**Locating a wanted band gap among crystals of three elements**

The task is to find which of 8 crystals of three elements has a band gap of 1.555 eV, to within 0.040 eV. Calculations with LDA in GPAW give the band gap of one candidate at a time. A prior relaxation with HSE06 supplies the crystal structures for these calculations. The known mean atomic mass of the candidates is collected in the following table.

```
candidate         structure  mean atomic mass (u)
GaAlAs2                P3m1                  61.6
In2SeS4                I4/m                  62.4
NaNbO3     cubic perovskite                  32.8
TiSiO4                  I-4                  23.3
Mg5CdS6                  Cm                  35.5
BiVO4              I4_1/amd                  54.0
YAgO2              P6_3/mmc                  57.2
VTlF8                  Amm2                  40.7
```

Among crystals of three elements, a higher mean atomic mass mostly goes with a smaller band gap, as earlier results show. The search uses this to pick candidates.

1. For the first candidate, NaNbO3, the calculation gives 1.615 eV.
2. To bring the result down, the next candidate is Mg5CdS6, whose mean atomic mass of 35.5 u is higher. It gives 2.594 eV.
3. The result for Mg5CdS6 moves away from the target, against the rule of thumb, so the mean atomic mass is not all that matters. The search goes on. To bring the result down, the next candidate is YAgO2, whose mean atomic mass of 57.2 u is higher. It gives 2.479 eV.
4. Since the value is too high, the search moves to In2SeS4, whose mean atomic mass is higher at 62.4 u. Its result is 1.562 eV.

The search ends with In2SeS4, whose value of 1.562 eV meets the target after four runs.